At which strain along [001] under uniaxial stress does the uniaxial stress of WMo2N3 (C2/m) reach −9.7 GPa, within 2.0 GPa? PBEsol calculations in the unnamed code answer this. The accessible settings are limited to -2.4, -1.2, +1.2 and +2.4 %.

Starting at −2.4 %, the value is −17.0 GPa. The value so far is too low. Since more stretching needs more tensile stress, the next run uses +1.2 %, which gives 8.1 GPa. A straight line through the last two runs reaches the target at about −1.4 %. The nearest available setting, −1.2 %, gives −8.4 GPa. This matches the target within the tolerance. The search ends here, after three runs.

All runs described above are listed below in the order they were made.

```
strain (%)  uniaxial stress (GPa)
−2.4                        −17.0
1.2                           8.1
−1.2                         −8.4
```